At which biaxial strain in the (0001) plane does the maximum zone-centre phonon frequency without LO shift of ZrMoN2 (P-6m2) reach 606 cm⁻¹, within 3 cm⁻¹? This is answered by calculations with PBEsol in VASP. The setting can take only the values -0.5, 0, +0.5 and +1 %, and each run uses one of these.

Starting at +0.5 %, the calculation gives 600 cm⁻¹. The result falls short of the target, but from one run alone the direction of change is unknown. A second run at 0 % gives 614 cm⁻¹. The target of 606 cm⁻¹ falls between the results of two adjacent settings, 0 % and +0.5 %. Both miss the tolerance. The nearer result belongs to +0.5 % and is 600 cm⁻¹. On a straight line between the two results, the target is reached at about +0.29 %.